At which pressure does Nb4Se3S (P-6m2) reach a density of 7.854 g/cm³, within 0.030 g/cm³? I worked this out with r2SCAN calculations in the unnamed plane-wave code. The setup allows runs at 0, 5, 10 and 15 GPa, but not at any other setting.

First I tried 0 GPa and got 7.623 g/cm³. With the current value too low, and given that pressure raises the density, the sensible next step was 5 GPa. It produced 7.865 g/cm³. With that, the target of 7.854 g/cm³ is met within the tolerance, and the search is done. Interpolating between the runs, exactly 7.854 g/cm³ would be reached at about 4.77 GPa.